Selection of a crystal with a given transverse speed of sound from crystals that contain gallium

Among 10 crystals that contain gallium, one with a transverse speed of sound of 2.2 km/s ± 0.1 km/s is to be found. optB88-vdW calculations in CP2K are made for one candidate at a time.

Values of mean nearest-neighbour distance, known for each candidate from previous calculations, are summarised in the following table.

\begin{tabular}{lrr}
\hline
candidate & structure & mean nearest-neighbour distance (Å) \\
\hline
Al2Ga2Sb3P & Cmm2 & 2.55 \\
GaBP2 & P-4m2 & 2.13 \\
GaN & wurtzite & 1.97 \\
AlGa2As2P & I-4m2 & 2.44 \\
GaN & zinc blende & 1.98 \\
Al3GaSb3P & R3m & 2.54 \\
YGaN2 & P-4m2 & 2.10 \\
GaAs & zinc blende & 2.50 \\
AlGaInAs3 & P3m1 & 2.52 \\
AlGaInSb3 & P3m1 & 2.73 \\
\hline
\end{tabular}

The candidates were chosen with the help of a trend seen in earlier results for crystals that contain gallium: where the mean nearest-neighbour distance is larger, the transverse speed of sound is mostly lower. The search is started with Al3GaSb3P. Its transverse speed of sound is found to be 2.8 km/s. Since the value is too high, a larger mean nearest-neighbour distance is looked for. AlGaInSb3 (2.73 Å) is chosen and gives 2.2 km/s. The target of 2.2 km/s is met within the tolerance, so this crystal is the one that was looked for.